Using the unnamed code and r2SCAN, the band gap of 12 crystals that contain calcium is calculated candidate by candidate until one reaches 7.8 eV within 0.2 eV.

The formation energy of each candidate is known from earlier calculations and is listed in the table below.

```
candidate      structure  formation energy (eV/atom)
CaZrF6             Fm-3m                      -4.113
CaS2              I4/mmm                      -1.458
BaCa3Sb2O           I4mm                      -1.870
CaCoNiSn2          I-4m2                      -0.258
CaLiMg3B3N6         R-3m                      -1.047
CaCuAuSn2           P2/m                      -0.419
Ca2SiGeO6          Fm-3m                      -2.751
BaCaSn2O6         P4/mmm                      -2.396
Ca2GaAgTe4         I-42m                      -0.932
SrCa2Ga3Ge3H3         R3                      -0.547
SrCaO2              R-3m                      -3.071
RbCa2Nb3O10       P4/mmm                      -3.014
```

To guide the choice, we use a trend from earlier results for crystals that contain calcium: those with a higher formation energy mostly have a smaller band gap.

We begin with CaLiMg3B3N6 and obtain 2.8 eV. As the value falls short of the target, the next candidate should have a lower formation energy. This is CaZrF6, at -4.113 eV/atom, which gives 7.7 eV. Since this crystal meets the target, the search is complete after two runs.